The goal here is to find, among 12 films with (11-20) faces that contain arsenic, one with an electron affinity of 4.27 eV, within 0.04 eV. Candidates were calculated one after another with r2SCAN in the unnamed code. The geometries used here come from an earlier relaxation with PBEsol, not with the method that produced the tabulated values. The band gap of each candidate is known from earlier calculations and listed below.

```json
[
  {"candidate": "Ga3AlAs4(11-20)", "crystal structure": "R3m", "film": "10.0 Å", "band gap (eV)": 1.0},
  {"candidate": "AsP(11-20)", "crystal structure": "–", "film": "9 Å, As at the surface", "band gap (eV)": 0.3},
  {"candidate": "GaInAs2(11-20)", "crystal structure": "R3m", "film": "6.2 Å", "band gap (eV)": 0.5},
  {"candidate": "GaAlAs2(11-20)", "crystal structure": "R3m", "film": "10.0 Å", "band gap (eV)": 1.0},
  {"candidate": "GaInSbAs(11-20)", "crystal structure": "P3m1", "film": "10.7 Å", "band gap (eV)": 1.1},
  {"candidate": "In5As3P2(11-20)", "crystal structure": "R3m", "film": "8.5 Å", "band gap (eV)": 1.4},
  {"candidate": "AlGa2BAs4(11-20)", "crystal structure": "P3m1", "film": "3.8 Å", "band gap (eV)": 1.6},
  {"candidate": "MgSnAs2(11-20)", "crystal structure": "R3m", "film": "4.3 Å", "band gap (eV)": 1.5},
  {"candidate": "Ga4SbAsP2(11-20)", "crystal structure": "R3m", "film": "10.0 Å", "band gap (eV)": 0.8},
  {"candidate": "In2AsP(11-20)", "crystal structure": "R3m", "film": "8.5 Å", "band gap (eV)": 1.4},
  {"candidate": "Ga4InAs5(11-20)", "crystal structure": "R3m", "film": "8.1 Å", "band gap (eV)": 1.3},
  {"candidate": "Al2InAsP2(11-20)", "crystal structure": "P3m1", "film": "6.0 Å", "band gap (eV)": 0.8}
]
```

Earlier results for films with (11-20) faces that contain arsenic show that those with a larger band gap mostly have a smaller electron affinity. This guides the choice of the next candidate.

First in line is In5As3P2(11-20). Its electron affinity is 3.89 eV. The value falls short, which points to a crystal with a smaller band gap. Next is Ga3AlAs4(11-20) (1.0 eV), giving 4.27 eV. This crystal is the one we were looking for, so the search stops here.